Which of 13 crystals that contain potassium has a refractive index of 2.530, within 0.040? The refractive index is calculated with PBE in the unnamed plane-wave code, one candidate at a time.

The band gap of every candidate is already known from earlier calculations. The table lists these values.

\begin{tabular}{lr}
\hline
candidate & band gap (eV) \\
\hline
K2Li2GeSe4 (Fddd) & 1.35 \\
K2PtF6 (P-3m1) & 2.54 \\
KCaCO3F (P-6m2) & 4.36 \\
KCl (rock salt) & 5.05 \\
K4Na2Al2As3P (Cm) & 1.13 \\
KZnF3 (cubic perovskite) & 3.71 \\
KLiAu2S2 (Amm2) & 1.87 \\
K2Au2GeSe4 (Fddd) & 1.26 \\
KTlSnF6 (P3m1) & 4.67 \\
K2NaAlAsP (Ima2) & 1.24 \\
CsKSn4Cl10 (I422) & 3.05 \\
KSn2Cl5 (I4/mcm) & 3.00 \\
KNaH2S2 (Pm) & 2.87 \\
\hline
\end{tabular}

Earlier results hold a useful trend for crystals that contain potassium. Their refractive indices mostly fall as their band gaps rise, so a larger band gap points to a lower refractive index, and this guides the choice.

Starting with KLiAu2S2, the refractive index comes out as 2.203. Too low, so we move to a smaller band gap. For K4Na2Al2As3P, with 1.13 eV, the result is 2.553. Its value matches the target of 2.530 within the tolerance, so this is the crystal we were looking for.